The aim is to find the pressure at which WMo3Te8 (Imm2) has a volume per atom of 22.9 Å³ to within 0.1 Å³. Each run is a rev-vdW-DF2 calculation in VASP. Runs are restricted to 0, 1.5, 3, 4.5 and 6 GPa, with no intermediate settings possible.

The first run, at 1.5 GPa, gives 24.5 Å³. The value so far is too high. Since pressure lowers the volume per atom, the next run uses 4.5 GPa, which gives 23.3 Å³. A linear estimate from the last two points gives about 5.5 GPa. The closest setting available, 6 GPa, gives 22.9 Å³. With the result this close to 22.9 Å³, within the tolerance, no further runs are needed. The search took three runs.